At what pressure does the lattice parameter a of AlRh (CsCl type) reach 2.963 Å, to within 0.002 Å? We answer this with calculations using r2SCAN in VASP. The set of available settings is limited to 0, 3, 6 and 12 GPa.

We start at 12 GPa, which gives 2.929 Å. Our value is too low. It is known that pressure usually shortens the lattice parameters, so the search continues with 3 GPa. This gives 2.964 Å. As this falls within the tolerance, we stop the search, having made two runs in total. Interpolated between the runs, the value of exactly 2.963 Å lies at about 3.26 GPa.